**Finding a target longitudinal speed of sound among crystals that contain antimony**

Which of 11 crystals that contain antimony has a longitudinal speed of sound of 3.99 km/s, within 0.07 km/s? We calculate the longitudinal speed of sound with rev-vdW-DF2 in CP2K, one candidate at a time.

Earlier calculations supply the volumes per atom listed here for all candidates.

| candidate | volume per atom (Å³) |
|---|---|
| InSb (zinc blende) | 36.596 |
| RuSb2 (Pnnm) | 22.371 |
| Al2In2SbP3 (Amm2) | 25.683 |
| ScNiSb (half-Heusler) | 19.014 |
| InBSbN (P3m1) | 17.942 |
| GaSb (zinc blende) | 30.212 |
| BSb (zinc blende) | 18.474 |
| BaLiSb (P-6m2) | 32.045 |
| Al3SbAs2 (Imm2) | 25.597 |
| RuSbAs (Pmn2_1) | 19.813 |
| AlSb (zinc blende) | 30.207 |

Among crystals that contain antimony, earlier results show that a larger volume per atom mostly goes with a lower longitudinal speed of sound. This guides the choice. For Al2In2SbP3, the first candidate, the calculation gives 5.10 km/s. The result exceeds the target. We move to a larger volume per atom and pick InSb (36.596 Å³), which gives 3.35 km/s. The linear estimate from the last two results is a volume per atom of about 32.605 Å³. The nearest remaining candidate is BaLiSb, at 32.045 Å³, which gives 3.58 km/s. That is too low, so the next candidate has a smaller volume per atom: AlSb, at 30.207 Å³. It gives 4.63 km/s. The last two results, joined by a straight line, call for a volume per atom near 31.327 Å³. Among the candidates left, GaSb at 30.212 Å³ comes nearest and gives 3.89 km/s. No candidate is left to try in the range that matters. The rule guiding the search, together with the results so far, puts the volume per atom of the wanted crystal between 30.207 Å³ and 30.212 Å³. The closest value so far is 3.89 km/s, for GaSb. The search ends here.